At what pressure does the density of Ti2SnPb3O9 (Cmmm) reach 8.380 g/cm³, within 0.010 g/cm³? We answer this with PET-OMat-S calculations in UPET. The settings open to us are limited to 0, 1.5, 3 and 4.5 GPa.

At 0 GPa the result is 8.306 g/cm³. So far the result is too low, and pressure raises the density. That points to 1.5 GPa, which gives 8.385 g/cm³. This is close enough to 8.380 g/cm³, and the search ends after two runs. By interpolation, the value 8.380 g/cm³ itself lies at about 1.41 GPa.